# Dependence of the mean nearest-neighbour distance of Sc2TaNbO8 (I-4) on the biaxial strain in the (001) plane

The aim is to find the biaxial strain in the (001) plane at which the mean nearest-neighbour distance of Sc2TaNbO8 (I-4) reaches 1.912 Å, within 0.001 Å. Calculations with PBEsol in the unnamed plane-wave code are used to answer this. Calculations are available only at the settings -3, -2, -1 and 0 %.

The initial run is made at 0 % and gives 1.934 Å. At this stage the value was too high. It is known that stretching a crystal usually moves its atoms apart. The search therefore turned to −1 %, and the result was 1.926 Å.

A straight line fitted to the previous two runs crosses the target at about −2.8 %. The next calculation uses the closest available setting, −3 %, and yields 1.912 Å. Since this value is within the tolerance of the target value, no further runs are needed.